# Picking out one of the crystals of space group Pmmn by its mean nearest-neighbour distance

Which of 8 crystals of space group Pmmn has a mean nearest-neighbour distance of 2.7464 Å, within 0.0300 Å? To find out, we calculate the mean nearest-neighbour distance with SevenNet-0+D3(BJ) in SevenNet, one candidate at a time.

To guide the search, we can use the mean atomic mass of each candidate, which is already known and given in the table.

```
candidate  mean atomic mass (u)
ZrHfO4                    55.62
VClO                      34.13
V2O5                      25.98
ZrHfS4                    66.33
Nb2O5                     37.97
GaSBr                     60.56
NaTa3O8                   57.82
ZrHfSe4                   97.60
```

A useful guide here comes from earlier results for crystals of space group Pmmn. In these, a higher mean atomic mass is mostly found together with a larger mean nearest-neighbour distance, and we chose candidates accordingly.

The calculation for VClO, the first candidate, gives 2.1227 Å. We need to bring the value up, so the next crystal should have a higher mean atomic mass. We pick GaSBr (60.56 u) and get 2.4367 Å. This is too low, so we next take a crystal with a higher mean atomic mass: ZrHfS4, whose mean atomic mass is 66.33 u. It gives 2.5622 Å. The result is below the target. Following the rule of thumb, we turn to a higher mean atomic mass and try ZrHfSe4 (97.60 u), which gives 2.7259 Å. The crystal ZrHfSe4 meets the target with 2.7259 Å, after four runs.